## Which biaxial strain in the (0001) plane gives Ga3InSe3S (P3m1) the wanted band gap

For Ga3InSe3S (P3m1), we look for the biaxial strain in the (0001) plane at which the band gap equals 0.605 eV to within 0.040 eV. Each run uses PBE+D3(BJ) in VASP. The setting can take the values -2, -1, 0, +1 and +2 %, and runs at intermediate settings are not possible.

At 0 %, the first result is 0.715 eV. Too high, but a single run does not tell us the direction. At -1 % the result is 0.926 eV.

Reversing direction, the run at +1 % returns 0.518 eV. The search ends without a match. Settings 0 % and +1 % are neighbours, and their results enclose 0.605 eV, yet both fall outside the tolerance. Closest is +1 % at 0.518 eV. Linear interpolation puts the target near +0.6 %.